### Setting the volume per atom of Pb6SeS5 (C2/m) through the pressure

Calculations with PBEsol in VASP are used to find at which pressure the volume per atom of Pb6SeS5 (C2/m) comes to 25.3 Å³, within 0.1 Å³. The choice of setting is limited to 0, 2, 4 and 8 GPa.

We start at 8 GPa. The result is 23.5 Å³.
The current result is too low. It is known that pressure lowers the volume per atom. This points to 4 GPa, which gives 24.6 Å³.
Drawing a straight line through the last two results gives about 1.5 GPa. At 2 GPa, the nearest setting, the result is 25.3 Å³.
This value is within the tolerance of the target. The search took three runs in total.